Search among crystals that contain barium for a target band gap

The aim was to find which of 11 crystals that contain barium had a band gap of 2.27 eV, within 0.10 eV. The band gap was calculated with PBE in VASP for one candidate at a time. For each candidate, the volume per atom obtained in earlier calculations is listed in the table that follows.

```
candidate              volume per atom (Å³)
RbBa (WC type)                         74.9
BaTl3B (P6_3/mmc)                      30.0
BaPtPbSe3 (P4mm)                       28.8
BaTiO3 (R3m)                           13.5
BaS (P1)                               41.0
BaTe (Cmcm)                            42.0
KBa (P4/mmm)                           67.8
BaS4 (P4/mmm)                          32.5
BaH4 (R-3m)                            11.7
Ba3TaGa3Si2O14 (P321)                  14.6
BaBe5H10 (P1)                           9.3
```

Among crystals that contain barium, a larger volume per atom had been found mostly to go with a smaller band gap in earlier results. The search made use of this trend.

The first candidate was BaS4, whose band gap came out as 0.00 eV. As the value fell short of the target, the next candidate was BaBe5H10, whose volume per atom was smaller at 9.3 Å³. The result was 2.40 eV. By a linear estimate from the two latest results, the target corresponds to a volume per atom of about 10.6 Å³. The closest remaining candidate, BaH4 at 11.7 Å³, yielded 2.49 eV. Contrary to the rule of thumb, the calculation for BaH4 led away from the target. The volume per atom was therefore not a complete guide. To lower the result, a candidate with a larger volume per atom was selected, namely BaTiO3 (13.5 Å³). It gave 2.29 eV. This crystal matched the target of 2.27 eV, and the search ended after four runs.